**Tuning the band gap of SnSiO4 (C2) by biaxial strain in the (100) plane**

It is to be determined at which biaxial strain in the (100) plane the band gap of SnSiO4 (C2) reaches 2.905 eV, within 0.001 eV. This is answered by calculations with PBE in GPAW 26.7.0. No setting other than -3, -1.5, 0, +1.5 and +3 % can be used in a run.

The search is started at 0 %, where 2.878 eV is found. The result is too low, and one run does not show which way the setting should be changed. A second run is therefore made at +3 %, giving 2.748 eV.

The value moved away from the target. The setting is therefore changed in the opposite direction, to -1.5 %, where 2.905 eV is obtained. This result is accepted as within the tolerance, and the search is concluded.